The task is to find, among 13 crystals of space group P3m1, a crystal whose mean nearest-neighbour distance lies within 0.03 Å of 2.53 Å. Candidates are calculated one after the other with r2SCAN+D3(BJ) in GPAW 26.7.0.

For every candidate, the mean atomic mass is known in advance. The values are as follows.

```
candidate    mean atomic mass (u)
AlGaSeS                        52
Ga2In2TeSe3                    92
ZnCd2Se3                       88
MgSnN2                         43
Al3Sb2As                       67
AlGaTlP3                       66
Bi5AsTe5Se4                   138
In3SbAs2                      103
MgGeN2                         31
Al3InAs2P2                     51
TiSnSe3S                       73
MgSiN2                         20
MgCdSe2                        74
```

Earlier results for crystals of space group P3m1 show that those with a higher mean atomic mass mostly have a larger mean nearest-neighbour distance. This guides the choice of the next candidate. The search starts with MgCdSe2, which gives a mean nearest-neighbour distance of 2.58 Å. The result is too high. Turning to a lower mean atomic mass, the next candidate is Al3Sb2As (67 u), which gives 2.55 Å. This matches the target of 2.53 Å, so the search stops with this crystal.